Which of 8 crystals that contain silicon has an elastic constant C11 of 48.58 GPa, within 10.00 GPa? The elastic constant C11 is calculated for one candidate at a time, with optB88-vdW in SIESTA 5.4.2.

Earlier calculations report the volume per atom for all candidates. The values are collected in the following table.

| candidate | structure | volume per atom (Å³) |
|---|---|---|
| NbSiC2 | P6_3mc | 12.6 |
| SiO2 | P4_2/mnm | 8.1 |
| SrSi2 | I4/mmm | 28.6 |
| CoSi2 | fluorite | 13.1 |
| Mg4SiSnO8 | F-43m | 10.8 |
| Mg2Si | antifluorite | 21.7 |
| ZnSiN2 | R-3m | 8.9 |
| Mg4SiPbO8 | F-43m | 11.2 |

Earlier results for crystals that contain silicon show a trend. Those with a larger volume per atom mostly have a lower elastic constant C11. We use this to guide the choice.

For NbSiC2, the first candidate, the calculated elastic constant C11 is 347.83 GPa. Too high. A crystal with a larger volume per atom is next. SrSi2 has 28.6 Å³ and gives 48.39 GPa. The value fits the target within the tolerance. The search ends after two runs.